Adjustment of share of S replaced by Te to a target lattice parameter b in Pb4SeS3 (Pmmm)

We determine the share of S replaced by Te for which the lattice parameter b of Pb4SeS3 (Pmmm) comes to 6.1895 Å, within 0.0200 Å, by a sequence of calculations with r2SCAN in VASP 6.6.1. At settings other than 0, 33.3, 66.7 and 100 %, no runs could be done.

Starting at 66.7 %, one obtains 6.3323 Å.

As the value is too high and its dependence on the setting is not yet known, a second calculation is performed at 33.3 %. It yields 6.1957 Å.

This lies within the tolerance, and the search ends after two runs.